Finding the biaxial strain in the (0001) plane at which MgZn5Te2S4 (P3m1) reaches a chosen density

This part asks at which biaxial strain in the (0001) plane the density of MgZn5Te2S4 (P3m1) comes to 4.32 g/cm³, with a tolerance of 0.01 g/cm³. To answer this, calculations were run with PBEsol in SIESTA. It should be kept in mind that runs are possible only at 0, +1.5, +3 and +4.5 %.

Starting at 0 %, the calculated value is 4.41 g/cm³. At this stage the value is too high. Since stretching a crystal usually lowers its density, the search moved to +3 %, and the calculation there gave 4.24 g/cm³. A straight line through the last two runs reaches the target at about +1.6 %. The nearest setting available is +1.5 %, which gives 4.32 g/cm³. The result is within the tolerance, so the search is complete after three runs.

To make the steps easier to follow, every run described above is listed in the table below in the order it was made.

```
strain (%)	density (g/cm³)
0	4.41
3	4.24
1.5	4.32
```